This page tracks a search for the share of Si replaced by Sn that brings the transverse speed of sound of Si (diamond) to 1.709 km/s within 0.200 km/s, with each run done in UPET at the PET-OMat-S level. The settings open to us are 0, 37.5, 50, 75 and 100 %, and no runs are possible in between.

A first run at 0 % comes out at 5.119 km/s. The first run used the setting at the very end of the range, and its result came out too high. That leaves only the settings on one side of it, so the next run used 50 %, which gave 2.883 km/s. The linear estimate from the last two runs is about 76 %. The closest setting we can use is 75 %, which yields 2.282 km/s. A linear estimate based on the last two runs suggests about 99 %, so the next run is at 100 %, which comes out at 1.812 km/s. This meets the tolerance, and the search is finished.